# Selecting from crystals that contain potassium by minimum direct gap

Which of 15 crystals that contain potassium has a minimum direct gap of 4.734 eV, within 0.200 eV? The minimum direct gap is calculated with mBJ in VASP 6.6.1, one candidate at a time. Relaxation of the structures was done earlier, using PBEsol.

The candidates and their known mean atomic masses are as follows.

```
candidate          mean atomic mass (u)
KLiS2 (P6_3/mmc)                   27.5
K2AgBiI6 (Fm-3m)                  115.6
K3Sb (Fm-3m)                       59.8
K2NaBiF6 (P4/mmm)                  42.4
KH (rock salt)                     20.1
KLiTa2O6 (R3)                      50.4
KLiNb2O6 (R32)                     32.8
KBiS2 (R-3m)                       78.0
K2Si2O5 (I4_1/a)                   23.8
K2S (Pnma)                         36.8
K2CuAuO4 (Amm2)                    50.3
K2Sn2Se5 (C2/c)                    78.9
KTaO3 (R-3)                        53.6
K2TaNbO6 (P4/mmm)                  44.8
K2BiPCO7 (P2_1/m)                  36.8
```

In crystals that contain potassium, as earlier results show, the minimum direct gap mostly falls as the mean atomic mass rises: a higher mean atomic mass goes with a smaller minimum direct gap. This guides the search. The search starts with K2TaNbO6, which gives 2.821 eV. Since the value is too low, K2Si2O5 is chosen next for its lower mean atomic mass, 23.8 u. It gives 7.626 eV. That is too high, so the next candidate has a higher mean atomic mass: K2S, with 36.8 u. It gives 4.853 eV. The result meets the target value 4.734 eV. This crystal is the one sought, found after three runs.